This page tracks a search for the pressure that brings the mean nearest-neighbour distance of Os (hcp) to 2.6673 Å within 0.0006 Å, with each run done in the unnamed plane-wave code at the r2SCAN level. Only the settings 0, 1.5, 3, 4.5 and 6 GPa are available for runs, so the search is limited to these.

At 0 GPa, the first calculation yields 2.6762 Å. Our current value is too high. Physics points the way here: pressure usually brings the atoms closer together. Following that, we moved to 1.5 GPa and obtained 2.6732 Å. From a straight line through the previous two points, the target should lie at roughly 4.4 GPa. Running at the nearest setting, 4.5 GPa, gives 2.6675 Å. That is close enough to the target of 2.6673 Å, and no further runs are needed.